Of 9 crystals of space group P-3m1, the aim was to identify one with an elastic constant C11 of 378.27 GPa, to within 10.00 GPa. The elastic constant C11 was obtained with PET-MAD-S 1.6 in UPET 0.3.1, candidate by candidate.

The volume per atom of each candidate was already known from earlier calculations and is listed below.

```
candidate  volume per atom (Å³)
Zr2HfN3                   12.00
Ba2NbSbS6                 26.28
Hf6CN5                    11.78
SrAl2Ga2                  23.96
GaIn2H9                   12.65
In6Au2Sn                  25.70
SrCaCu2P2                 19.47
Cd6Te5Se                  27.31
Ge2PbTe3                  29.41
```

For crystals of space group P-3m1, a larger volume per atom had mostly coincided with a lower elastic constant C11 in earlier results, so candidates were selected with this in mind.

Starting with SrAl2Ga2, the elastic constant C11 was found to be 81.73 GPa. The result was too low. A candidate with a smaller volume per atom was therefore chosen, Hf6CN5 at 11.78 Å³, and it gave 403.93 GPa. From the last two results, a straight line suggested a volume per atom of about 12.75 Å³. Among those left, GaIn2H9 was nearest at 12.65 Å³, and its result was 90.39 GPa. Since the result was too low, the next candidate was chosen with a smaller volume per atom. This was Zr2HfN3 (12.00 Å³), which gave 376.52 GPa. This crystal therefore matched the target of 378.27 GPa, and the search was complete after four runs.